The task is to pick, from 10 films with (001) faces, a crystal whose ionisation energy is 7.827 eV, within 0.100 eV. The ionisation energy is computed with PBE in Quantum ESPRESSO 7.5, one candidate after another.

From earlier calculations, the band gap of each candidate is already known:

| candidate | crystal structure | film | band gap (eV) |
|---|---|---|---|
| Ge(001) | diamond | 7.2 Å, H-capped | 1.387 |
| CaWO4(001) | I4_1/a | 11.5 Å | 3.972 |
| PtSnSe(001) | P2_13 | 6.4 Å | 0.667 |
| HfGeO4(001) | I4_1/a | 10.6 Å | 3.487 |
| MgF2(001) | rutile | 10.8 Å | 6.011 |
| HfSnO4(001) | P2/c | 7.9 Å | 2.099 |
| TaAlO4(001) | P2/c | 7.4 Å | 2.994 |
| ZnSnO3(001) | C2/m | 18.0 Å | 1.194 |
| BaO2(001) | I4/mmm | 13.8 Å | 2.426 |
| Na4IrO4(001) | I4/m | 7.1 Å | 0.312 |

For films with (001) faces, earlier results show that those with a larger band gap mostly have a higher ionisation energy. That helps decide which candidate to try next.

I started with Ge(001), whose ionisation energy comes out as 4.995 eV. Too low, so the next choice is HfGeO4(001), whose band gap is larger at 3.487 eV. The result is 7.546 eV. A linear estimate based on the last two results points to a band gap of around 3.718 eV. I took CaWO4(001), whose band gap of 3.972 eV is closest, and got 7.605 eV. A straight line through the last two results puts the target at a band gap of about 5.797 eV. Of the remaining candidates, MgF2(001) is closest, at 6.011 eV, and it gives 7.877 eV. This crystal matches the target within tolerance, which ends the search.